The question is which of 13 crystals that contain silver has a band gap on the k-point mesh of 2.18 eV, to within 0.08 eV. The band gap on the k-point mesh is calculated for one candidate at a time with VASP 6.6.1 at the PBE+U level. Zero stands for any gap under 0.1 eV.

The table below lists the formation energy of each candidate, taken from calculations carried out previously.

```
candidate   structure  formation energy (eV/atom)
VCdAg2F7         Imma                       -2.28
MnTl4AgF9      Pmc2_1                       -2.14
V3Ag2PtO8      Cmc2_1                       -1.59
TiCoAgO4         Pnma                       -1.90
VAgO2        P4_12_12                       -1.53
V4Cr3AgO12         P1                       -2.15
K2FeAgF6       I4/mmm                       -2.58
ZnFeAgF6         P321                       -2.29
Eu2Ga7Ag        P-4m2                       -0.42
VNiAgF6          P321                       -2.40
CrFe3Ag4O8       C2/m                       -1.23
Ba2Fe3AgO6       Fmmm                       -1.82
V2NiAg2F14       C2/m                       -2.37
```

In earlier results for crystals that contain silver, the formation energies and band gaps on the k-point mesh have mostly moved in opposite directions, a higher formation energy usually meaning a smaller band gap on the k-point mesh. The selection follows this pattern. First in line is V4Cr3AgO12, with a calculated band gap on the k-point mesh of 0.62 eV. The value lies below the target, and K2FeAgF6, whose formation energy of -2.58 eV/atom is lower, is tried next. The result is 2.18 eV. K2FeAgF6 meets the target with 2.18 eV, after two runs.